### Finding the biaxial strain in the (0001) plane that gives MgZn7S8 (P3m1) a wanted minimum direct gap

The task: find the biaxial strain in the (0001) plane at which MgZn7S8 (P3m1) has a minimum direct gap of 1.905 eV, to within 0.010 eV. Each run is a PBE calculation in CP2K 2026.2. Keep in mind that runs can be done at 0, +1, +2 and +3 % and nowhere in between.

The search begins at 0 %, which gives 2.144 eV.
The first result, taken at an end of the range, was too high. That leaves settings on one side only, so we go on with +1 %, which yields 2.104 eV.
The result moved toward the target but did not reach it. Going further, to +2 %, gives 2.002 eV.
A straight line through the last two runs reaches the target at about +3.0 %. The nearest available setting is +3 %, which gives 1.903 eV.
That is close enough to 1.905 eV, so we stop.

The runs described above appear below in the same order as they were made.

```
strain (%)  minimum direct gap (eV)
0                             2.144
1                             2.104
2                             2.002
3                             1.903
```